Using VASP with PBE0, we vary the volume per atom for Pt (bcc) until its pressure comes to -4 GPa, within 1 GPa. The setting can take the values 15.268, 15.586, 15.904, 16.222 and 16.54 Å³, and runs at intermediate settings are not possible.

The search begins at 16.222 Å³, which gives -13 GPa.

Setting 15.586 Å³ is tried next and gives -4 GPa. The choice follows from the last result being too low, since a smaller volume means a higher pressure.

That meets the target of -4 GPa within the tolerance. The search ends after two runs.